**Finding a crystal with a given mean nearest-neighbour distance among crystals of four elements**

We have 11 crystals of four elements. We want one with a mean nearest-neighbour distance of 2.999 Å, give or take 0.030 Å. Each candidate is calculated separately with r2SCAN in VASP.

Here are the candidates with their mean atomic mass. These values are known in advance.

```
candidate   structure  mean atomic mass (u)
BaLi3GaTe4      P-43m                 82.03
MgZn2HgS4          Pm                 60.49
NbGaRhRu         P4mm                 91.65
MgZn2CdO4        P3m1                 41.43
PdPtTe2S2        P2/m                103.47
Co2NiPtSi8       C2/m                 49.69
SnPb4Se3S2       R-3m                124.85
Cd3BiSbAs2      P-6m2                116.83
Zn2AlCuTe4       Ama2                 91.46
Ca3Ag3As2P      P-62m                 69.41
Ta3Nb2VN3          Cm                 91.29
```

Here is a useful pattern from earlier results. Among crystals of four elements, the mean nearest-neighbour distance is mostly larger when the mean atomic mass is higher. This guides the search.

The search starts at MgZn2HgS4. There the mean nearest-neighbour distance is 2.372 Å.

The target is higher than this. We move to a crystal with a higher mean atomic mass. That is Cd3BiSbAs2, at 116.83 u. The result is 2.711 Å.

The value lies below the target. The next candidate should have a higher mean atomic mass. SnPb4Se3S2 has 124.85 u, and it gives 3.011 Å.

So this crystal matches the target of 2.999 Å. We can stop the search now.